Using r2SCAN in VASP, we calculate the minimum direct gap of one candidate at a time, looking among 12 crystals of four elements for one that gives 2.052 eV within 0.200 eV. From earlier calculations, we already know the formation energy of each candidate. They are listed here.

<table>
<tr><th>candidate</th><th>structure</th><th>formation energy (eV/atom)</th></tr>
<tr><td>ZrHfSi2O8</td><td>Pm</td><td>-3.2754</td></tr>
<tr><td>Cs2RbBiF6</td><td>Fm-3m</td><td>-2.8410</td></tr>
<tr><td>SrSn2PbO6</td><td>P4/mmm</td><td>-2.0309</td></tr>
<tr><td>MgGe2SnN4</td><td>Cm</td><td>-0.2000</td></tr>
<tr><td>Sc2Al3GaN6</td><td>Amm2</td><td>-1.4006</td></tr>
<tr><td>BaHf2PbO6</td><td>I4mm</td><td>-3.3006</td></tr>
<tr><td>Rb2TaNbO6</td><td>Fm-3m</td><td>-2.7925</td></tr>
<tr><td>Ba3ZrTi2O9</td><td>P4/mmm</td><td>-3.5029</td></tr>
<tr><td>In6SbAs2P3</td><td>P31m</td><td>-0.3239</td></tr>
<tr><td>Zr2HfSnO8</td><td>C222</td><td>-3.2962</td></tr>
<tr><td>Zn2PHS5</td><td>P-1</td><td>-0.5018</td></tr>
<tr><td>Ag6AsPO8</td><td>P23</td><td>-1.0120</td></tr>
</table>

Earlier results tell us something helpful about crystals of four elements: those with a higher formation energy mostly have a smaller minimum direct gap. We let this guide the search.

To begin, we take BaHf2PbO6, which gives 4.202 eV. Too high. The next candidate should have a higher formation energy, so we take Sc2Al3GaN6, at -1.4006 eV/atom, and get 2.226 eV. We are now close enough to the target of 2.052 eV, and this crystal is the one we wanted.